Task: among 8 crystals of space group I-4m2, find one with a maximum zone-centre phonon frequency without LO shift of 104.06 cm⁻¹, within 10.00 cm⁻¹. Each candidate is calculated in turn with PBEsol in the unnamed code.

Each candidate has a known mean nearest-neighbour distance from earlier calculations. See the table.

\begin{tabular}{lr}
\hline
candidate & mean nearest-neighbour distance (Å) \\
\hline
Al3AsN2 & 2.02 \\
In3AsP2 & 2.57 \\
GeSb2S4 & 2.68 \\
GeBi2Te4 & 3.00 \\
In3Sb2As & 2.74 \\
GeSb2Se4 & 2.79 \\
Sc2GeTe4 & 2.88 \\
In3AsN2 & 2.26 \\
\hline
\end{tabular}

Among crystals of space group I-4m2, earlier results link mean nearest-neighbour distance and maximum zone-centre phonon frequency without LO shift. A larger mean nearest-neighbour distance mostly means a lower maximum zone-centre phonon frequency without LO shift. We pick candidates on that basis. The first candidate is In3Sb2As. Its maximum zone-centre phonon frequency without LO shift comes out as 193.75 cm⁻¹. That is too high. So a crystal with a larger mean nearest-neighbour distance is next: Sc2GeTe4, with 2.88 Å. It gives 217.98 cm⁻¹. This is further from the target, not closer. So the mean nearest-neighbour distance is not the only factor. We go on with the search after Sc2GeTe4. Since the value is above the target, a candidate with a larger mean nearest-neighbour distance follows: GeBi2Te4, at 3.00 Å. Result: 105.82 cm⁻¹. This meets the target. GeBi2Te4 has 105.82 cm⁻¹.